Adjusting biaxial strain in the (11-20) plane to set the density of Ag (hcp)

For Ag (hcp), the biaxial strain in the (11-20) plane giving a density of 10.86 g/cm³, within 0.01 g/cm³, was sought. The runs used PBEsol in GPAW. Runs were available for -1.5, -0.75, 0, +0.75 and +1.5 %, and only for these.

A first run was made at +0.75 %. It gave 10.67 g/cm³. -0.75 % was run next and gave 10.80 g/cm³. It lay on the side indicated by physics, since stretching a crystal usually lowers its density and the value so far had been too low.

A straight line through the last two runs reached the target at about -1.44 %. The nearest available setting was -1.5 %, which gave 10.87 g/cm³. This lay close enough to 10.86 g/cm³, and the search was ended after three runs.

All runs are collected in the table below, in the sequence in which they were performed.

```
strain (%)  density (g/cm³)
0.75                  10.67
-0.75                 10.80
-1.5                  10.87
```